We want to know at what pressure the minimum direct gap of CaHf2PbO6 (P4/mmm) comes to 3.384 eV, give or take 0.006 eV. To find out, we run PBE in CP2K. Calculations are limited to this set: 0, 1.5, 3 and 6 GPa.

Our starting point is 0 GPa, with a result of 3.365 eV.

The first run used the setting at one end of the range, and its result was too low. That leaves only the settings on one side, so the next run uses 3 GPa, which gives 3.427 eV.

Drawing a straight line through the last two results, the target lies near 0.9 GPa. The nearest available setting, 1.5 GPa, gives 3.397 eV.

Here the search runs out of settings. 3.384 eV lies between what 0 GPa and 1.5 GPa give, but both results are outside the tolerance. The nearer one comes from 1.5 GPa, with 3.397 eV. A straight line between the two results suggests about 0.9 GPa as the setting that would reach the target.